Screening crystals that contain gold for a chosen value of the degree of spin polarisation near the Fermi level

This section seeks, among 12 crystals that contain gold, one whose degree of spin polarisation near the Fermi level is 35.2 % within 2.0 %. Each candidate is calculated in turn with LDA in FLEUR MaX-R8.1. All calculations start from structures relaxed earlier with PBEsol.

Listed below is the mean atomic mass of each candidate, which is already known.

| candidate | mean atomic mass (u) |
|---|---|
| TbInAu2 (Heusler) | 166.92 |
| MnAu (CsCl type) | 125.95 |
| NiAuPd2 (P3m1) | 117.13 |
| Ni3Au (Cu3Au type) | 93.26 |
| Zn2Cr3Au (P-3m1) | 80.62 |
| CoCuAu2 (C2/m) | 129.10 |
| Mn2AlAu (Pmmm) | 83.46 |
| Mn2Ni4AuPd (Pmmm) | 81.00 |
| CeAu2Si2 (I4/mmm) | 118.05 |
| Mn3Zn2Au (P-3m1) | 82.09 |
| InCoAu2 (P3m1) | 141.92 |
| Fe6AuPt (P4/mmm) | 90.89 |

As earlier results for crystals that contain gold show, those with a higher mean atomic mass tend to have a higher degree of spin polarisation near the Fermi level, which serves as a guide in choosing candidates.

A first calculation for MnAu yields 54.5 %.

The result is too high, so the next candidate should have a lower mean atomic mass: Ni3Au, at 93.26 u, which gives 75.0 %.

With Ni3Au, the result departs from the target rather than approaching it, so mean atomic mass does not account for everything. The search proceeds. With the value too high, Zn2Cr3Au follows, having a lower mean atomic mass of 80.62 u. It gives 23.1 %.

The last two results, joined by a straight line, point to a mean atomic mass of about 83.57 u. With 83.46 u, Mn2AlAu comes closest of the remaining candidates. Its result is 34.5 %.

This crystal is therefore the one that was sought.